# Candidate search by degree of spin polarisation near the Fermi level across crystals that contain vanadium

Using FLEUR MaX-R8.1 with PBEsol, 10 crystals that contain vanadium are screened one at a time for a degree of spin polarisation near the Fermi level of 47.1 %, within 3.0 %. Structures used here had been relaxed beforehand with r2SCAN.

Already available for all candidates is the mean atomic mass, shown below.

\begin{tabular}{lr}
\hline
candidate & mean atomic mass (u) \\
\hline
VPt4Ge (P-6m2) & 151 \\
VAg8 (I4/mmm) & 102 \\
HfNbV2N4 (P4/mmm) & 54 \\
VAu (P4/nmm) & 124 \\
NbVO4 (Cmmm) & 35 \\
VO2 (rutile) & 28 \\
VPb2O4 (I4/mmm) & 76 \\
VCu8 (I4/mmm) & 62 \\
Cs2NaVCl6 (Fm-3m) & 55 \\
MgVN2 (P3m1) & 26 \\
\hline
\end{tabular}

As earlier results for crystals that contain vanadium show, a higher mean atomic mass usually means a lower degree of spin polarisation near the Fermi level. Candidates are chosen with this in mind.

NbVO4 was calculated first and gives 92.0 %. Too high. Moving to a higher mean atomic mass, the next candidate is VPb2O4 (76 u), which gives 86.0 %. That is too high, so a crystal with a higher mean atomic mass is next: VAu, with a mean atomic mass of 124 u. It gives 12.0 %. A straight line through the last two results puts the target at a mean atomic mass of about 101 u. Of the remaining candidates, VAg8 comes nearest (102 u), and it gives 49.0 %. This is the crystal the search was looking for, so it ends here.